The question to be answered is which of 10 crystals that contain tungsten has an elastic constant C33 of 760.5 GPa, within 20.0 GPa. The elastic constant C33 is calculated for one candidate at a time with PET-OMAD-S in UPET 0.3.1.

The following values of the volume per atom are available from earlier calculations.

| candidate | volume per atom (Å³) |
|---|---|
| WSi (WC type) | 14.56 |
| Ta3WN4 (P-3m1) | 10.47 |
| CaMgW2Se8 (I-4) | 25.67 |
| TiRuWC (P-6m2) | 12.43 |
| TiWC (I-4m2) | 12.57 |
| WMo2C3 (P-6m2) | 10.22 |
| Ta2WMo2C5 (P3m1) | 10.64 |
| ZrW2MoN4 (P3m1) | 10.38 |
| PdWGe (P-62m) | 14.86 |
| ZrWC (P3m1) | 14.05 |

The selection is guided by earlier results for crystals that contain tungsten, in which a larger volume per atom mostly accompanies a lower elastic constant C33. A first calculation is made for PdWGe, giving 306.9 GPa. As the result is too low, WMo2C3 is taken next, its volume per atom of 10.22 Å³ being smaller. The calculation gives 783.9 GPa. A straight line through the last two results puts the target at a volume per atom of about 10.45 Å³. Of the remaining candidates, Ta3WN4 comes nearest (10.47 Å³), and it gives 754.0 GPa. This result is within the tolerance of the target, so the search among the crystals is complete.